Among 10 films that contain palladium, we look for a maximum atomic spin moment of 3.76 μB, allowing 0.10 μB. Candidates are calculated one after another with PBEsol in Quantum ESPRESSO 7.5. Earlier calculations give the density of states near the Fermi level of each candidate, listed below.

```
candidate,crystal structure,film,DOS within 0.2 eV of the Fermi level (states/eV per atom)
Ni5Pd2(100),C2/m,8.0 Å,1.753
CoNi2Pd2(110),I4mm,7.4 Å,1.453
MnPdTe2(10-10),P-3m1,7.1 Å,0.572
Co3Ag2Pd(11-20),–,"8 Å, Pd at the surface",1.090
MnPdGe(10-10),P-62m,4.1 Å,0.591
Ni2Pd(001),C2/c,6.3 Å,1.843
FeCo3Pd2(11-20),–,"8 Å, Fe at the surface",1.106
Co3Pd2(110),I4/mmm,5.5 Å,1.180
Co5Pd2(110),–,"9 Å, Pd at the surface",1.063
Co2NiPd(110),Pmmm,8.3 Å,1.167
```

Earlier results for films that contain palladium show that those with a higher density of states near the Fermi level mostly have a smaller maximum atomic spin moment, which guides our choice among them.

1. Our first calculation, for Ni5Pd2(100), yields 0.87 μB.
2. The result is below the target. Next is MnPdTe2(10-10), with a lower density of states near the Fermi level of 0.572 states/eV per atom, giving 3.72 μB.

The search ends here, since this crystal is the one that matches 3.76 μB.